This search looks for the share of Br replaced by Cl that gives SrHBr (P4/nmm) a mean nearest-neighbour distance of 2.7597 Å. The tolerance is 0.0030 Å. Each run uses PBE in VASP 6.6.1. Only 0, 25, 50, 75 and 100 % can be used. Other settings are not available for runs.

The opening run uses 25 %. It yields 2.7362 Å. Too low so far. To find the direction, the next run is at 75 %. The result is 2.7110 Å. The change made things worse. A run on the opposite side, at 0 %, gives 2.7577 Å. The target is met. The search ends here, after three runs.